A crystal with the wanted elastic constant C12 among crystals of two elements

The target was an elastic constant C12 of 91.1 GPa, within 3.0 GPa. The candidates were 8 crystals of two elements. I calculated one at a time, with CHGNet 0.3.0 in the chgnet package. Here is the volume per atom of each candidate from earlier calculations.

| candidate | structure | volume per atom (Å³) |
|---|---|---|
| MgAg3 | Cu3Au type | 18.13 |
| CdPd | WC type | 17.92 |
| GaNi3 | Cu3Au type | 11.41 |
| AlAs | wurtzite | 23.55 |
| FeNi3 | Cu3Au type | 10.92 |
| Be5Pt | F-43m | 8.92 |
| LaP | rock salt | 27.15 |
| NiSi2 | fluorite | 13.09 |

Among crystals of two elements, a larger volume per atom mostly goes with a lower elastic constant C12. That guides the choice here.

The first run was for FeNi3. It gave an elastic constant C12 of 104.1 GPa.

Too high. Next was NiSi2, with a larger volume per atom of 13.09 Å³. The result was 115.7 GPa.

NiSi2 went the wrong way, despite the rule of thumb. Volume per atom clearly isn't the whole story. The search continued. To bring the result down, a crystal with a larger volume per atom is chosen, namely CdPd at 17.92 Å³, and it yields 92.6 GPa.

That matches 91.1 GPa within the tolerance. This is the one. It took three runs.